Here the goal is a maximum zone-centre phonon frequency without LO shift of 431.4 cm⁻¹ for HfC (rock salt), within 0.7 cm⁻¹, and the setting to vary is shear strain between [001] and [110]. All runs use PBE in CP2K. As for the grid, it covers 0, +1.5, +3 and +4.5 % and nothing in between, since no other settings could be run.

The first run, at 0 %, gives 424.7 cm⁻¹. With the first run at the end of the range already too low, the search could only move one way. Running +1.5 % gave 431.3 cm⁻¹. That is within tolerance of the target, so the search stops here.